Calculations with LC-ωPBE, performed in VASP 6.6.1, are used to find the shear strain between [11-20] and [1-100] at which BN (P6_3/mmc) has a band gap of 10.933 eV, allowing a deviation of 0.020 eV. Before these calculations, the structures had been relaxed with r2SCAN+rVV10. Calculations are available only at the settings 0, +2.25, +4.5 and +6.75 %.

At +4.5 %, the first calculation yields 10.735 eV. This is too low. A single run does not show which way the setting should move, so a second run is made at +6.75 %. It gives 10.620 eV. A linear estimate from the last two results places the target near +0.6 %. The closest setting that can be used is 0 %, and it yields 10.922 eV. This meets the target of 10.933 eV within the tolerance, and the search concludes after three runs.